**Which of the crystals that contain germanium has the effective electron mass we want**

I looked for a crystal with an effective electron mass of 0.54 mₑ, within 0.02 mₑ, among 11 crystals that contain germanium, working through them one at a time with PBE in VASP 6.6.1.

From earlier calculations, the band gap of each candidate is already known, as the table below shows.

| candidate | structure | band gap (eV) |
|---|---|---|
| ZnAg2GeS4 | I-42m | 0.492 |
| GeSnC6 | P-42m | 0.847 |
| MgZnSiGeN4 | P1 | 2.788 |
| Ga2SiGeO7 | Cm | 2.484 |
| SrCaGe | Pnma | 0.453 |
| ZnGeAsP | I2_12_12_1 | 0.552 |
| SiGe2SnO8 | P3 | 2.947 |
| GeSnO2 | Imma | 0.852 |
| MgTiGeSnO6 | R3 | 1.178 |
| Cs2GePbBr6 | I4/m | 1.342 |
| Ge3SnO8 | Cmmm | 0.840 |

In earlier results for crystals that contain germanium, the ones with a larger band gap mostly have a larger effective electron mass too, so I picked candidates with that in mind.

The search began with ZnGeAsP, at 0.04 mₑ. This was too low, which called for a larger band gap. I chose MgZnSiGeN4 at 2.788 eV, and the result was 0.27 mₑ. The value fell short, so I went on to SiGe2SnO8, whose band gap of 2.947 eV is larger. It came out at 0.55 mₑ. That matches 0.54 mₑ, so this crystal is the one the search was after.